# Which of the crystals that contain tungsten has the shear modulus we want

We search 11 crystals that contain tungsten for a shear modulus of 44.87 GPa, within 6.00 GPa, calculating one candidate at a time with LDA in VASP.

Here is the volume per atom for each candidate, taken from earlier calculations.

<table>
<tr><th>candidate</th><th>structure</th><th>volume per atom (Å³)</th></tr>
<tr><td>WO3</td><td>P4/nmm</td><td>13.68</td></tr>
<tr><td>KW3</td><td>Fm-3m</td><td>16.84</td></tr>
<tr><td>Al5AgWMo</td><td>P4/mmm</td><td>14.94</td></tr>
<tr><td>WMo3N4</td><td>P-6m2</td><td>9.74</td></tr>
<tr><td>WMoSi4</td><td>C2/m</td><td>13.20</td></tr>
<tr><td>WS2</td><td>P6_3/mmc</td><td>17.20</td></tr>
<tr><td>WN</td><td>wurtzite</td><td>11.45</td></tr>
<tr><td>NbNiWMo</td><td>F-43m</td><td>14.60</td></tr>
<tr><td>Cs4WTeO6</td><td>P3</td><td>24.98</td></tr>
<tr><td>NiW</td><td>P4/mmm</td><td>12.66</td></tr>
<tr><td>W3MoO12</td><td>P4/mmm</td><td>13.56</td></tr>
</table>

Earlier results for crystals that contain tungsten show that those with a larger volume per atom mostly have a lower shear modulus. We use that to pick which candidate to try.

We try WMoSi4 first and find 197.27 GPa. The result is above the target, so we go for a larger volume per atom. With Cs4WTeO6, at 24.98 Å³, we get 5.47 GPa. Too low. We move to a smaller volume per atom and take WS2, whose volume per atom is 17.20 Å³. It gives 48.25 GPa. That is the one we want, so we stop the search after three runs.